Share of Sc replaced by Al as a control parameter for the density of ScN (rock salt)

For ScN (rock salt), the share of Sc replaced by Al required to bring the density to 4.40 g/cm³, within 0.01 g/cm³, was established by a series of PBEsol calculations with the unnamed code. The search is limited to the values 0, 25, 50, 75 and 100 %, at which calculations can be performed.

A value of 4.12 g/cm³ resulted from the initial run at 75 %. A second run at 50 % was made to determine the direction, since the first value was too low. It yielded 4.19 g/cm³. Since the previous change was insufficient though correct in direction, the next run was made further on, at 0 %, yielding 4.40 g/cm³. With this value, the target is reproduced within the tolerance, and the search was terminated.